Among 8 crystals of four elements, we seek one whose effective electron mass is 0.644 mₑ, to within 0.040 mₑ. Each candidate is calculated in turn with PBE, using GPAW.

We begin from the values of band gap found in earlier calculations, which are given for each candidate in the table.

| candidate | structure | band gap (eV) |
|---|---|---|
| Mg2ZnCdS4 | P3m1 | 1.9 |
| NaLi4Ag3Se4 | P-43m | 0.7 |
| Cs2Ga2Te3S | P1 | 1.7 |
| Al2GaIn2As5 | Cm | 0.4 |
| CsKPdBr4 | Pmmm | 1.3 |
| RbTlSn2I6 | P4/mmm | 0.4 |
| BaMgTe2O7 | Ama2 | 2.0 |
| Cs3KAg2Sb2 | Pm | 1.1 |

Since earlier results for crystals of four elements show that a larger band gap mostly accompanies a larger effective electron mass, we let the band gap guide the choice.

The first calculation, for Al2GaIn2As5, yields an effective electron mass of 0.033 mₑ.

This is too low, so a crystal with a larger band gap is taken next: Cs3KAg2Sb2, with a band gap of 1.1 eV. It gives 0.289 mₑ.

Too low a value calls for a larger band gap. The next candidate is Cs2Ga2Te3S, at 1.7 eV, and it yields 0.659 mₑ.

For Cs2Ga2Te3S we obtain 0.659 mₑ, which satisfies the condition. This concludes the search after three runs.